One of 11 films that contain tellurium is to be found whose electron affinity is 4.49 eV, to within 0.03 eV. PBE calculations in GPAW treat one candidate at a time. From earlier calculations, the candidates have the following band gaps:

```
candidate          crystal structure   film  band gap (eV)
GeSn2Te2Se(11-20)               P3m1  4.3 Å           0.92
InCuTe2(010)                    C2/m  4.1 Å           1.53
P2Te3(010)                      Pnma  5.8 Å           0.32
Pb3TeSe2(100)                   Immm  8.9 Å           0.80
Cd5Te2Se3(100)                  Imm2  4.5 Å           1.90
Zn2Hg3Te4Se(010)                  Cm  9.0 Å           0.92
As2Te2S(010)                    C2/m  7.7 Å           0.79
ZnTe(11-20)                 wurtzite  4.4 Å           2.69
InAuTeSe(11-20)                  R3m  9.1 Å           0.71
ZnCdHgTe3(010)                  Imm2  4.6 Å           1.59
MgCdTe2(11-20)                   R3m  9.3 Å           1.88
```

In earlier results for films that contain tellurium, band gaps and electron affinities mostly move in opposite directions. A larger band gap thus suggests a smaller electron affinity. Starting with As2Te2S(010), the calculation gives 4.33 eV. The result is below the target. A smaller band gap is needed, so InAuTeSe(11-20) (0.71 eV) comes next and gives 4.50 eV. With this result the target 4.49 eV is met, and this crystal is the answer.